At what strain along [010] under uniaxial stress does the mean nearest-neighbour distance of TiAl6W (C2/m) equal 2.6710 Å to within 0.0020 Å? This is determined by PET-MAD-S 1.6 calculations in UPET 0.3.1. Runs can be performed at -1.5, 0, +1.5 and +3 %, and at no other setting.

The first run, at 0 %, gives 2.6794 Å.

It is known that stretching a crystal usually moves its atoms apart. With the present value too high, the next run uses -1.5 % and gives 2.6699 Å.

The tolerance is met, and no further runs are needed. The search took two runs.

An interpolation between the runs puts the setting that gives exactly 2.6710 Å near -1.33 %.